## Finding the biaxial strain in the (10-10) plane that gives Al3Cu2 (P-3m1) the wanted mean nearest-neighbour distance

Our question is this: which biaxial strain in the (10-10) plane brings the mean nearest-neighbour distance of Al3Cu2 (P-3m1) to 2.442 Å, to within 0.003 Å? To find out, we run calculations with PET-OMat-S in UPET. One practical point before we go on: calculations can be done only at -1.6, -0.8, 0, +0.8 and +1.6 %.

At −0.8 %, the first calculation gives 2.456 Å.

Our result is too high, so we need to move the setting. We know that stretching a crystal usually moves its atoms apart. That points us to −1.6 %, which gives 2.440 Å.

We have hit the target of 2.442 Å closely enough, so no more runs are needed. In total the search took two runs.

For exactly 2.442 Å, interpolation between the runs gives a setting of about −1.500 %.